Crystals that contain nickel: screening by bulk modulus

The aim is a bulk modulus of 201 GPa, within 2 GPa, among 14 crystals that contain nickel. Each candidate gets its own MEAM calculation in LAMMPS 22 Jul 2025.

The table below collects the volume per atom of each candidate, known from previous calculations.

```json
[
  {"candidate": "Al5CoNi4", "structure": "P4/mmm", "volume per atom (Å³)": 11.9},
  {"candidate": "MnFe5CoNi", "structure": "P4/mmm", "volume per atom (Å³)": 11.7},
  {"candidate": "MnFe2Co2Ni7", "structure": "Amm2", "volume per atom (Å³)": 11.3},
  {"candidate": "Ni3Pd", "structure": "Cmmm", "volume per atom (Å³)": 12.1},
  {"candidate": "Co7Ni", "structure": "Pmm2", "volume per atom (Å³)": 11.0},
  {"candidate": "Mn2Fe2Ni", "structure": "Fmm2", "volume per atom (Å³)": 11.9},
  {"candidate": "FeCo2Ni", "structure": "Pmm2", "volume per atom (Å³)": 11.3},
  {"candidate": "Co2Ni5", "structure": "Immm", "volume per atom (Å³)": 11.0},
  {"candidate": "Fe3CoNi8", "structure": "Pmmm", "volume per atom (Å³)": 11.2},
  {"candidate": "Fe3Co2Ni", "structure": "P4/mmm", "volume per atom (Å³)": 11.6},
  {"candidate": "Fe4CoNi3", "structure": "P4mm", "volume per atom (Å³)": 11.4},
  {"candidate": "CoNi3", "structure": "Cmmm", "volume per atom (Å³)": 11.0},
  {"candidate": "MnCoNi6", "structure": "Pmm2", "volume per atom (Å³)": 11.2},
  {"candidate": "FeCoNi6", "structure": "Pmm2", "volume per atom (Å³)": 11.1}
]
```

Within crystals that contain nickel, earlier results mostly pair a larger volume per atom with a lower bulk modulus. The selection follows this. First candidate: Al5CoNi4, with a bulk modulus of 158 GPa. The result lies below the target, so the search moves to a smaller volume per atom. Co7Ni, at 11.0 Å³, gives 202 GPa. Found it. This crystal meets the tolerance after two runs.